Question: which of 8 crystals that contain palladium reaches a density of states at the Fermi level of 1.2 states/eV per atom, within 0.1 states/eV per atom? I answer it one calculation at a time, with PBE in SIESTA 5.4.2. I start from the volumes per atom calculated earlier for each candidate.

\begin{tabular}{lr}
\hline
candidate & volume per atom (Å³) \\
\hline
MnCo4Pd2Pt (Pmmm) & 13.138 \\
PdSi (Pnma) & 15.154 \\
NiPdSi2 (Pmn2\_1) & 13.787 \\
CoPdRuSi6 (I4mm) & 14.893 \\
MnFe4Pd2Pt (Pmmm) & 13.819 \\
MnNi4Pd2Pt (Pmmm) & 13.007 \\
Ni3PdGe4 (Pm) & 14.651 \\
Ag2Pd (Immm) & 16.996 \\
\hline
\end{tabular}

Earlier results for crystals that contain palladium show that those with a larger volume per atom mostly have a lower density of states at the Fermi level. I use this to choose candidates. The first calculation, for PdSi, gives 0.3 states/eV per atom. That is below the target. Next is MnNi4Pd2Pt, with a smaller volume per atom of 13.007 Å³. Result: 1.4 states/eV per atom. Linear estimate: the target lies near a volume per atom of 13.397 Å³. The closest remaining candidate is MnCo4Pd2Pt (13.138 Å³), which gives 1.2 states/eV per atom. That matches 1.2 states/eV per atom, so the search ends here.